## Biaxial strain in the (001) plane as a means of setting the Fermi velocity of Si2GeC (P-4m2)

We determine the biaxial strain in the (001) plane at which the Fermi velocity of Si2GeC (P-4m2) reaches 5.3 ×10⁵ m/s to within 0.1 ×10⁵ m/s, using PBE calculations in GPAW. The settings considered here are limited to -2, -1, 0 and +1 %.

An initial run at 0 % yields 4.7 ×10⁵ m/s. This falls short of the target, and a single run does not indicate the direction of change, so a second run is performed at -1 %, giving 5.1 ×10⁵ m/s. The direction of the last step was correct but its size too small. Continuing to -2 % gives 5.7 ×10⁵ m/s. The target of 5.3 ×10⁵ m/s lies between the results for the adjacent settings -2 % and -1 %, yet neither falls within the tolerance. The closer of the two is -1 %, at 5.1 ×10⁵ m/s, and linear interpolation places the target at approximately -1.3 %.